The aim is to find the biaxial strain in the (0001) plane at which Ru (hcp) has a Drude plasma energy of 8.563 eV, to within 0.030 eV. I use PBEsol in the unnamed code. I can run calculations only at the following settings: 0, +1, +2 and +3 %.

I start at 0 % and obtain 8.902 eV.

My first run used the setting at one end of the range, and its result came out too high. That leaves only settings on one side, so I ran +1 % next, which gives 8.756 eV.

From a straight line through the last two points, the target lies at roughly +2.3 %. I use +2 % and get 8.568 eV.

This meets the target within the tolerance, which ends the search after three runs.

For reference, I give the full list of runs in the order in which they were carried out.

| strain (%) | Drude plasma energy (eV) |
|---|---|
| 0 | 8.902 |
| 1 | 8.756 |
| 2 | 8.568 |